A search among crystals of space group P4/mmm for a given elastic constant C11

It is asked which of 12 crystals of space group P4/mmm has an elastic constant C11 of 135.05 GPa, within 10.00 GPa. The elastic constant C11 is calculated with MACE-MPA-0 in MACE for one candidate at a time.

Earlier calculations provide the volume per atom for every candidate. These values are collected in the following table.

| candidate | volume per atom (Å³) |
|---|---|
| Na6BiAs | 25.580 |
| TiCrC2 | 9.179 |
| Al2Pt9Ge | 15.214 |
| Ti4Ni3Ir | 14.058 |
| Al5CoW2 | 14.219 |
| NaGdGa6 | 19.618 |
| Ba2TiMnO6 | 12.902 |
| Ba3TaSn2O9 | 14.810 |
| Al2NiCu | 12.486 |
| Ba3Zr2TiO9 | 14.694 |
| MgZnNiAu | 15.249 |
| DyYN2 | 14.802 |

Among crystals of space group P4/mmm, earlier results indicate that the elastic constant C11 is mostly lower where the volume per atom is larger. The candidates are selected with this in mind.

1. As the first candidate, Ba3Zr2TiO9 is taken. Its elastic constant C11 comes out as 281.48 GPa.
2. This result is too high, so a crystal with a larger volume per atom is taken next: NaGdGa6, with a volume per atom of 19.618 Å³. It gives 76.82 GPa.
3. The value is too low. The next candidate is therefore MgZnNiAu, whose volume per atom is smaller, at 15.249 Å³, and for which 137.67 GPa is obtained.

This crystal is therefore the one that was sought, and the search ends.